The question addressed here is which thickness of a film with (110) faces gives ZnTe (zinc blende) a mean nearest-neighbour distance of 2.590 Å, with a tolerance of 0.001 Å. The answer is obtained from PET-MAD-S 1.6+D3(BJ) calculations in UPET. Runs can be carried out at 6.6, 10.9, 15.3 and 19.7 Å only.

The search begins at 15.3 Å, where the result is 2.605 Å. This is too high. Since a single run does not show in which direction to move, a second run is made at 10.9 Å, giving 2.598 Å. The change was in the correct direction but insufficient. Continuing to 6.6 Å gives 2.590 Å. As this lies within the tolerance, the search terminates here.